Crystals that contain indium screened for a given minimum direct gap

We searched 13 crystals that contain indium for one with a minimum direct gap of 1.04 eV, within 0.20 eV, calculating the minimum direct gap of each candidate in turn with G0W0@PBE in VASP 6.6.1. The geometries came from an earlier relaxation with LDA.

The following table lists the mean atomic mass, already known for each candidate.

| candidate | structure | mean atomic mass (u) |
|---|---|---|
| InAlN2 | P-6m2 | 42 |
| AlInO3 | R32 | 38 |
| In3BN4 | Cm | 51 |
| Al2InP3 | I-4m2 | 44 |
| ScAlInN3 | P3m1 | 38 |
| GaInO3 | P6_3/mmc | 47 |
| Al3In2As5 | R3m | 69 |
| GaIn3N4 | Cm | 59 |
| Sc2AlInO6 | R3 | 33 |
| AlGa2InAs4 | Cm | 73 |
| In3BN4 | P3m1 | 51 |
| In3AsP2 | Imm2 | 80 |
| ScInN2 | P4/mmm | 47 |

We used a trend seen in earlier results for crystals that contain indium: a higher mean atomic mass mostly went with a smaller minimum direct gap. First, AlGa2InAs4 was calculated, giving a minimum direct gap of 1.46 eV. That was too high, so a crystal with a higher mean atomic mass came next: In3AsP2, whose mean atomic mass was 80 u. It gave 0.97 eV. This was the crystal we had been looking for, and the search ended there.